Screening crystals that contain oxygen for a target density

Of 16 crystals that contain oxygen, the aim was to identify one with a density of 8.19 g/cm³, to within 0.30 g/cm³. The density was obtained with PBEsol+D4 in GPAW, candidate by candidate. The following table lists the known mean atomic mass of each candidate.

| candidate | structure | mean atomic mass (u) |
|---|---|---|
| SiO2 | R32 | 20.03 |
| ZrO2 | fluorite | 41.07 |
| HfPbO3 | cubic perovskite | 86.74 |
| FeO | rock salt | 35.92 |
| CdO2 | CdI2 type | 48.14 |
| CoO | rock salt | 37.47 |
| CaO | rock salt | 28.04 |
| Ti2O | CdI2 type | 37.24 |
| KAlO3 | cubic perovskite | 22.82 |
| PbZrO3 | Amm2 | 69.28 |
| SrNbO3 | cubic perovskite | 45.70 |
| PbZrO3 | cubic perovskite | 69.28 |
| MgO2 | R-3m | 18.77 |
| BaTaO3 | cubic perovskite | 73.26 |
| PbO | P4/nmm | 111.60 |
| BiO | R3m | 112.49 |

The choice was guided by earlier results for crystals that contain oxygen, in which a higher mean atomic mass mostly went with a higher density. For the first candidate, CoO, the calculation gave a density of 6.89 g/cm³. The value fell short of the target, and CdO2, whose mean atomic mass of 48.14 u was higher, was calculated next. It gave 7.01 g/cm³. To bring the value up, the search moved to a higher mean atomic mass: PbZrO3 (Amm2), with 69.28 u, gave 8.10 g/cm³. It was thus the crystal the search had aimed at, and no further candidates were examined.